The goal: among 11 crystals of space group Immm, find a Fermi velocity of 4.19 ×10⁵ m/s. Within 0.20 ×10⁵ m/s is fine. The Fermi velocity comes from PBEsol, run in Quantum ESPRESSO 7.5, candidate by candidate.

We already know the volume per atom of each candidate from earlier calculations. Here they are.

| candidate | volume per atom (Å³) |
|---|---|
| VPt2 | 14.1 |
| TiNbSi2 | 14.8 |
| VPd2 | 13.9 |
| Mn2FeCo | 10.8 |
| TiTaSi2 | 14.8 |
| NiRu3 | 12.8 |
| WMo3 | 15.4 |
| AgAu2 | 16.8 |
| PtRh2 | 14.0 |
| TaNbSi2 | 15.4 |
| VNi2 | 11.0 |

Earlier results for crystals of space group Immm show a pattern. Those with a larger volume per atom mostly have a higher Fermi velocity. We use that to pick the next candidate.

We start with Mn2FeCo. Its Fermi velocity comes out at 2.25 ×10⁵ m/s. That's below the target. We go for a larger volume per atom: NiRu3, with 12.8 Å³. Result: 3.45 ×10⁵ m/s. Linear estimate: a volume per atom of about 14.0 Å³. Closest remaining: PtRh2, at 14.0 Å³. Value: 4.07 ×10⁵ m/s. That is within the tolerance of the target. So we have found it, after three runs.